### Screening crystals of space group Immm for a target maximum zone-centre phonon frequency without LO shift

Calculations with UPET 0.3.1 at the PET-OMat-S level were carried out candidate by candidate to find which of 9 crystals of space group Immm has a maximum zone-centre phonon frequency without LO shift of 158.6 cm⁻¹ within 20.0 cm⁻¹.

From earlier calculations, the volume per atom is available for all candidates. These values are listed below.

| candidate | volume per atom (Å³) |
|---|---|
| GaIn2As2P | 21.6 |
| Ca2Hf2SnCl5 | 24.4 |
| Pd2Pt4Si2Ge | 16.2 |
| Ta2NbC3 | 11.3 |
| Sn3Se2S | 26.8 |
| Zr3Ti4N7 | 10.8 |
| ZrW2N3 | 10.9 |
| Fe2WB4 | 8.3 |
| ZnPb2Se3 | 26.4 |

The choice among the candidates is guided by earlier results for crystals of space group Immm, in which a larger volume per atom mostly came with a lower maximum zone-centre phonon frequency without LO shift.

1. Calculated first, GaIn2As2P has a maximum zone-centre phonon frequency without LO shift of 206.0 cm⁻¹.
2. The value lies above the target, and the next candidate, ZnPb2Se3, has a larger volume per atom of 26.4 Å³. It yields 144.9 cm⁻¹.

With this result, the search has found the crystal it was looking for, after two runs.